**Search over thickness of a film with (010) faces for a set density of states near the Fermi level in WMo (Cmmm)**

For WMo (Cmmm), the thickness of a film with (010) faces is varied until the density of states near the Fermi level comes within 0.010 states/eV per atom of 0.698 states/eV per atom. All runs use PBE in Quantum ESPRESSO. Only 4.5, 9, 13.5 and 18 Å can be used as settings.

The first calculation is done at 9 Å. It gives 0.876 states/eV per atom.

The value lies above the target. A second point is needed. At 18 Å, the result is 0.651 states/eV per atom.

The results at 9 Å and 18 Å bracket the target. 13.5 Å lies between them and is tried next. The result is 0.703 states/eV per atom.

This is within the tolerance of the target. The search ends.